Locating the pressure that sets the mean nearest-neighbour distance of NiSb (NiAs type)

The aim was to find the pressure that brings the mean nearest-neighbour distance of NiSb (NiAs type) to 2.54 Å, within 0.01 Å. The calculations used WC in Quantum ESPRESSO 7.5. Calculations are available only at 0, 5, 10, 15 and 20 GPa.

The starting point was 0 GPa, which gave 2.57 Å. So far the result is too high. It is known that pressure usually brings the atoms closer together. The search therefore moves to 5 GPa. There the value is 2.54 Å. This run, at 5 GPa, gave 2.54 Å and met the target. In total, the search took two runs.